**Choice of the pressure for a wanted lattice parameter a in FeB4 (Pnnm)**

For FeB4 (Pnnm), a lattice parameter a of 4.5251 Å is wanted, within 0.0040 Å. The pressure that gives it is found from RPBE calculations in Quantum ESPRESSO. Available settings: 0, 2.5, 5, 7.5 and 10 GPa. No other settings can be run.

The first run is made at 0 GPa. It gives 4.5435 Å. 2.5 GPa is chosen next. The reason is that the current value is too high and pressure usually shortens the lattice parameters. The run at 2.5 GPa gives 4.5248 Å. This lies within the tolerance of the target. The search is finished after two runs. Interpolated between runs, the exact value 4.5251 Å would lie at about 2.46 GPa.